Among 12 crystals of space group Pmmm, one is sought whose maximum atomic spin moment is 0.338 μB, within 0.070 μB. Each candidate is calculated in turn, using PBEsol in GPAW 26.7.0.

The table below lists the mean nearest-neighbour distance of each candidate. These values come from earlier calculations.

| candidate | mean nearest-neighbour distance (Å) |
|---|---|
| ZrCo7Si8 | 2.36 |
| TiCdH3F3 | 1.84 |
| AlCo2Pt | 2.51 |
| AlCoCu | 2.38 |
| Hf2TiNbO8 | 2.02 |
| Zr2TiNbO8 | 2.02 |
| CoAg3 | 2.72 |
| Fe2CoNi | 2.48 |
| ScZrVMn | 2.77 |
| TiCrCN | 2.06 |
| TiAlCoIr | 2.57 |
| CoNiCu2 | 2.46 |

Among crystals of space group Pmmm, the mean nearest-neighbour distance and the maximum atomic spin moment mostly rise together. So a larger mean nearest-neighbour distance points to a larger maximum atomic spin moment. This guides the next choice.

1. The first candidate is CoAg3. Its maximum atomic spin moment comes out as 1.692 μB.
2. This is too high. So the next candidate should have a smaller mean nearest-neighbour distance. It is TiCrCN, with a mean nearest-neighbour distance of 2.06 Å. It gives 2.048 μB.
3. The result for TiCrCN goes the wrong way. The mean nearest-neighbour distance is therefore not the only factor. The search continues. With the result too high, TiCdH3F3 came next because of its smaller mean nearest-neighbour distance (1.84 Å). It gave 0.325 μB.

This is the crystal that was looked for. The search ends here.